# Screening crystals that contain aluminium for a chosen value of the band gap

Among 11 crystals that contain aluminium, we look for one with a band gap of 3.90 eV, within 0.20 eV. Each candidate is calculated in turn, using WC in Quantum ESPRESSO 7.5. Structural relaxation was carried out earlier with r2SCAN and not repeated for these calculations.

The table below gives the known mean atomic mass of each candidate.

```
candidate         structure  mean atomic mass (u)
AlBN2                  P3m1                 16.45
TiMnAlPt              F-43m                 81.22
Al3InSb4              I-42m                 85.35
LaSc2AlO6                R3                 35.18
SrAlSnH                P3m1                 58.58
Ti6AlSnC2             Fm-3m                 45.69
YAlO3      cubic perovskite                 32.78
AlIn2P2N               P3m1                 55.43
Al3As2P               I-4m2                 43.63
AlMo4S8               F-43m                 51.33
Sc2AlInO6                R3                 32.77
```

In earlier results for crystals that contain aluminium, candidates with a higher mean atomic mass have mostly had a smaller band gap, which points the search in a useful direction.

Our first choice is YAlO3. Its band gap is 2.82 eV.

To bring the value up, we pick AlBN2, whose mean atomic mass of 16.45 u is lower. This yields 3.97 eV.

Since the result lies within the tolerance, this is the crystal sought and no further candidates need checking.